# Selecting from rhodium-doped crystals by their substitution energies

The target is a substitution energy of 8.4 eV, with a tolerance of 0.3 eV, and the candidates are 11 rhodium-doped crystals. Their substitution energy is calculated one by one with PBEsol in the unnamed code. For each candidate, the distance to the site's neighbours is already known from earlier calculations. These values are listed below.

```
candidate,crystal structure,defect,mean distance to neighbours (Å)
SiC,P6_3mc,"Rh-doped, cell of 32 atoms",1.99
InN,wurtzite,"Rh-doped, cell of 36 atoms",1.97
ZrO2,P2_1/c,"Rh-doped, cell of 24 atoms",2.15
VO2,P4_2/mnm,"Rh-doped, cell of 24 atoms",1.99
MoN,P6_3/mmc,"Rh-doped, cell of 32 atoms",2.27
MgO,rock salt,"Rh-doped, cell of 54 atoms",2.18
FeCo2Si,Heusler,"Rh-doped, cell of 32 atoms",2.48
LiNbO3,R3c,"Rh-doped, cell of 40 atoms",1.96
PdSe2,Pa-3,"Rh-doped, cell of 24 atoms",2.49
CoNi4Ru3,P2/m,"Rh-doped, cell of 32 atoms",2.58
TiO2,I4_1/amd,"Rh-doped, cell of 30 atoms",1.96
```

Earlier results for rhodium-doped crystals indicate that a larger distance to the site's neighbours mostly goes together with a lower substitution energy. The choice of candidates was based on this.

The search begins with Rh-doped MgO, for which the calculation gives 6.0 eV. This is too low, so a crystal with a smaller distance to the site's neighbours is tried next: Rh-doped SiC, whose distance to the site's neighbours is 1.99 Å. It gives 4.2 eV. For Rh-doped SiC, the value moved away from the target rather than towards it. The distance to the site's neighbours therefore does not determine the outcome on its own, and the search goes on. With the result too low, Rh-doped TiO2 is chosen next for its smaller distance to the site's neighbours of 1.96 Å. It gives 8.3 eV. This meets the target: Rh-doped TiO2 has a value of 8.3 eV, close enough to 8.4 eV, found after three runs.